This search finds the share of Ni replaced by W for which the distance to the site's neighbours of Ni (fcc) equals 2.4895 Å within 0.0020 Å. Calculations: MEAM, LAMMPS 22 Jul 2025. Calculations exist for 0, 3.7, 6.25 and 12.5 % and for no other settings.

Starting at 6.25 % yields 2.5250 Å. Above target. With only one run the direction is unclear, so we test 3.7 %, which gives 2.5188 Å. That is closer, but not there yet. Going further, to 0 %, gives 2.4900 Å. The run at 0 % gives 2.4900 Å, which meets the target of 2.4895 Å. In all, three runs were needed.